The task: find the strain along [111] under uniaxial stress that gives InP (zinc blende) a minimum optical phonon frequency of 301.51 cm⁻¹, within 0.50 cm⁻¹. We use PBEsol in GPAW 26.7.0. The available runs use -2, -1, +1 and +2 %, and nothing lies in between.

The search begins at +1 %, which gives 295.03 cm⁻¹. The result lies below the target, and one run leaves the direction open. We therefore calculate at -1 % and find 300.04 cm⁻¹. The last two runs, joined by a straight line, point to about -1.6 %. At -2 %, the nearest available setting, we find 301.33 cm⁻¹. This lies within the tolerance, so the search stops after three runs.